Using MACE-MPA-0 in MACE, we calculate the Young's modulus of 11 crystals that contain magnesium one at a time until one comes to 98.13 GPa, within 2.00 GPa. Earlier calculations provide the formation energy of every candidate. We collect them in the following table.

| candidate | formation energy (eV/atom) |
|---|---|
| Mg3CdTe3S (Pmm2) | -0.895 |
| MgZnHgS3 (P3m1) | -0.764 |
| Mg3Si2GeP6 (P31m) | -0.256 |
| MgZn2Se3 (Imm2) | -0.894 |
| Mg3Pb2As2O2 (I4/mmm) | -1.001 |
| SrMgO4 (P2_1/c) | -1.901 |
| Mg2Zn2TeSe2S (Fmm2) | -0.918 |
| Mg2AlCuS4 (I-42m) | -1.109 |
| MgAg2SiS4 (Aem2) | -0.646 |
| Mg9ZnCd2O12 (C2/m) | -2.403 |
| MgAu (CsCl type) | -0.605 |

For crystals that contain magnesium, earlier results suggest that the Young's modulus is mostly lower where the formation energy is higher. We let this guide the search.

We start with Mg9ZnCd2O12, which gives 209.69 GPa.

To bring the result down, we choose Mg3Pb2As2O2, whose formation energy is higher at -1.001 eV/atom. The calculation gives 79.40 GPa.

Drawing a straight line through the last two points, we expect the target at a formation energy of roughly -1.203 eV/atom. Mg2AlCuS4, with -1.109 eV/atom, is nearest among those left. Its result is 62.76 GPa.

Mg2AlCuS4 takes us further from the target, which the rule of thumb does not predict. The formation energy alone does not decide the outcome, so the search goes on. To bring the result up, we choose SrMgO4, whose formation energy is lower at -1.901 eV/atom. The calculation gives 97.67 GPa.

With this result inside the tolerance, the search has found its crystal after four runs.